Here's a search for the pressure at which Ga3B2Sb2P3 (R3m) has a mean nearest-neighbour distance of 2.286 Å (tolerance 0.003 Å). All runs are PBE, done in SIESTA. For reference, the setup only allows runs at 0, 2, 4 and 8 GPa.

First run: 4 GPa, giving 2.249 Å. The value so far is too low. Since pressure usually brings the atoms closer together, the next setting to try is 2 GPa, which gave 2.266 Å. Going by a straight line through the previous two points, the target should be near −0.4 GPa. At 0 GPa, the nearest setting on offer, the result is 2.284 Å. This one is inside the tolerance, which ends the search.